The task is to find the biaxial strain in the (001) plane at which KLaSiS4 (P2_1/m) has a volume per atom of 24.69 Å³, to within 0.06 Å³, using calculations with PBEsol in VASP 6.6.1. You are limited to the settings -1.2, 0, +1.2 and +2.4 %, and no runs can be made at values in between.

As a starting point we take 0 %, and the result is 25.08 Å³.

Our current result is too high, and we know that stretching a crystal usually gives it more volume. This tells us which side of the range to search, and the next run, with -1.2 %, gives 24.69 Å³. Since the value now falls within the tolerance, no further runs are needed, and the search finishes after two runs.